# HfSeS (single layer): minimum direct gap as a function of biaxial strain in its plane

Which biaxial strain in its plane gives HfSeS (single layer) a minimum direct gap of 2.65 eV? The tolerance is 0.01 eV. Runs with HSE06@PBE in GPAW settle this. The structures used here come from an earlier relaxation with PBEsol. Runs are available only at the following settings: 0, +0.8, +1.6 and +2.4 %.

At +2.4 % the result is 2.68 eV. The first setting tried was the outermost one available. The value it produced was too high. Only one direction is left open. The next run uses +0.8 % and returns 2.62 eV. A linear estimate from the last two runs puts the target near +1.60 %. The run is made at +1.6 %, the closest setting. The result is 2.65 eV. The result matches the target of 2.65 eV within the tolerance. The search stops after three runs.

Table of runs, in order of calculation:

```
strain (%)  minimum direct gap (eV)
2.4                            2.68
0.8                            2.62
1.6                            2.65
```